We now ask at which pressure the band gap of GaN (wurtzite) reaches 2.69 eV, to within 0.04 eV, and we answer this with calculations using PBEsol in the unnamed plane-wave code. The only settings at which we can run the calculation are -2, -1, 0, 0.9, 2.1, 4.5, 9, 15, 22.5 and 30 GPa.

Starting at 0 GPa, we obtain 1.88 eV. The value is below the target, but from one run alone we cannot tell in which direction to go. A second run at 9 GPa gives 2.16 eV.

If we draw a straight line through the last two results, it meets the target at roughly 26.04 GPa. We therefore run at 22.5 GPa, the closest setting available, and obtain 2.51 eV. By a linear estimate from the last two runs, the target should lie at about 29.44 GPa. The run at 30 GPa, the nearest setting available, gives 2.67 eV. Since this is within the tolerance of the target, the search ends at this point.